### Selecting from crystals that contain molybdenum for a required mean nearest-neighbour distance

Among 14 crystals that contain molybdenum, we search for one whose mean nearest-neighbour distance is 1.7551 Å within 0.0300 Å. The candidates are calculated one by one with HSE06, using the unnamed plane-wave code.

The mean atomic mass is known beforehand for all candidates and is given in the following table.

| candidate | mean atomic mass (u) |
|---|---|
| TiMoSi4 (F222) | 43 |
| Rh2WMo (P4/mmm) | 121 |
| PtMo3 (Pm-3n) | 121 |
| ZrTa2MoSi2 (Fmm2) | 101 |
| HfTaMoC3 (Imm2) | 82 |
| TiMo3N4 (P-3m1) | 49 |
| TaMoN (P4/nmm) | 97 |
| Pt2WMo (P4/mmm) | 167 |
| Ti2Mo2SiGe (P4mm) | 65 |
| MoO2 (fluorite) | 43 |
| MoO3 (P4/ncc) | 36 |
| W3Mo2C5 (P-6m2) | 80 |
| CuRuMo2 (Cmmm) | 89 |
| TiMoN (Imma) | 53 |

Earlier results suggest a useful rule for crystals that contain molybdenum: those with a higher mean atomic mass mostly have a larger mean nearest-neighbour distance. The search followed this rule.

The search begins with ZrTa2MoSi2. Its mean nearest-neighbour distance is 2.6064 Å. Too high, so we move to a lower mean atomic mass. The candidate MoO3 has 36 u and gives 1.7761 Å. Since this crystal meets the target, we stop here.